Among 9 crystals that contain lead I want to find one with a maximum zone-centre phonon frequency without LO shift of 151 cm⁻¹, within 9 cm⁻¹. The maximum zone-centre phonon frequency without LO shift is computed with PET-OMat-S in UPET for one candidate after another.

The table below lists the bulk modulus of every candidate, taken from earlier calculations.

```json
[
  {"candidate": "TiNiGePb", "structure": "Pmn2_1", "bulk modulus (GPa)": 65},
  {"candidate": "YPbBi2", "structure": "P4/mmm", "bulk modulus (GPa)": 48},
  {"candidate": "Cs2SnPbI6", "structure": "P4/m", "bulk modulus (GPa)": 15},
  {"candidate": "CdPb2Te2Se", "structure": "I4/mmm", "bulk modulus (GPa)": 34},
  {"candidate": "GePb3C2", "structure": "Cm", "bulk modulus (GPa)": 58},
  {"candidate": "Li2CuPb", "structure": "F-43m", "bulk modulus (GPa)": 45},
  {"candidate": "Pb6TeSe5", "structure": "P-6m2", "bulk modulus (GPa)": 36},
  {"candidate": "Pb4TeSeS2", "structure": "Cmmm", "bulk modulus (GPa)": 47},
  {"candidate": "CuPbP2", "structure": "I-42d", "bulk modulus (GPa)": 63}
]
```

Among crystals that contain lead, a higher bulk modulus has mostly gone with a higher maximum zone-centre phonon frequency without LO shift in earlier results, so I let that steer the search.

1. To begin, I calculate GePb3C2 and obtain a maximum zone-centre phonon frequency without LO shift of 452 cm⁻¹.
2. Too high, then. I move to Cs2SnPbI6, whose bulk modulus is lower at 15 GPa, and get 107 cm⁻¹.
3. Since the value lies below the target, I choose a crystal with a higher bulk modulus. This is CdPb2Te2Se (34 GPa), which gives 156 cm⁻¹.

With 156 cm⁻¹, CdPb2Te2Se meets the target. I needed three runs to get there.